The aim is to identify, among 17 crystals of space group P4mm, a crystal whose maximum zone-centre phonon frequency without LO shift is 569 cm⁻¹ within 20 cm⁻¹. Calculations with MACE-MPA-0 in MACE are performed on one candidate at a time. Each candidate's mean atomic mass has been determined previously and is shown below.

| candidate | mean atomic mass (u) |
|---|---|
| Sr2SnBiP2 | 94.15 |
| Zr2HfTaN4 | 74.74 |
| KScTaAlO6 | 38.80 |
| CoCu2Mo | 70.49 |
| ZrSnO3 | 51.59 |
| Sr2ZrHfO6 | 54.09 |
| Fe3Cu5 | 60.66 |
| ZrTiGe2O6 | 38.03 |
| K3TaNb2O9 | 41.87 |
| NiPtRu2 | 113.98 |
| Ta3SbSe10 | 103.88 |
| TaAl3Rh2 | 77.95 |
| TiTaCo9W | 78.59 |
| NbAlCoRh | 70.43 |
| TiCo2Pd | 68.04 |
| LiLaCu4Ge4 | 69.06 |
| SrZrRu2Si2 | 72.86 |

In crystals of space group P4mm, a higher mean atomic mass has usually been associated with a lower maximum zone-centre phonon frequency without LO shift. This observation, limited to crystals of space group P4mm, guides the order in which candidates are examined.

The first candidate is NiPtRu2, and its maximum zone-centre phonon frequency without LO shift comes out at 204 cm⁻¹. The value lies below the target. The next candidate is therefore TaAl3Rh2, with a lower mean atomic mass of 77.95 u, and its calculation yields 359 cm⁻¹. As the result is too low, Fe3Cu5 is chosen next, its mean atomic mass of 60.66 u being lower. It produces 216 cm⁻¹. The result for Fe3Cu5 moved away from the target, contrary to the rule of thumb, which shows that the mean atomic mass does not determine the outcome alone. The search continues nonetheless. As the result is too low, ZrTiGe2O6 is chosen next, its mean atomic mass of 38.03 u being lower. It produces 846 cm⁻¹. A linear estimate from the last two results puts the target near a mean atomic mass of 47.98 u. Of the candidates still available, ZrSnO3, at 51.59 u, is closest, and its calculation yields 575 cm⁻¹. Accordingly, this is the crystal sought, and no further candidates need to be examined.